The task is to find, among 13 crystals of three elements, a crystal whose mean nearest-neighbour distance is 2.360 Å within 0.030 Å. Each candidate is calculated in turn with PET-OMAD-S+D3(BJ), using UPET. The following table gives the known mean atomic mass for every candidate.

| candidate | structure | mean atomic mass (u) |
|---|---|---|
| AlIn2Sb3 | P3m1 | 103.7 |
| Si3As2O9 | P6_3/m | 27.0 |
| GaAlSb2 | I-42d | 85.1 |
| AgGaS2 | I-42d | 60.4 |
| Al5As2P3 | I-4m2 | 37.8 |
| WMoO4 | Cm | 57.3 |
| Al3In2As5 | R3m | 68.5 |
| WMoSe4 | C2/m | 99.3 |
| Sb2Te2S | R3m | 106.2 |
| InAlN2 | P3m1 | 42.5 |
| Mo2Se3S | P-6m2 | 76.8 |
| ScInN2 | P3m1 | 46.9 |
| Ga5As3P2 | R3m | 63.5 |

Earlier results hold a useful trend for crystals of three elements. Their mean nearest-neighbour distances mostly rise with their mean atomic masses, so a higher mean atomic mass points to a larger mean nearest-neighbour distance, and this guides the choice. The first candidate is WMoSe4, with a mean nearest-neighbour distance of 2.505 Å. The result is too high. With a lower mean atomic mass of 85.1 u, GaAlSb2 is next and gives 2.621 Å. The step to GaAlSb2 went the wrong way, contrary to the rule of thumb. The mean atomic mass is only part of the picture. Since the value is too high, Ga5As3P2 is tried next for its lower mean atomic mass of 63.5 u. It gives 2.367 Å. This is the crystal sought. It was found after three runs.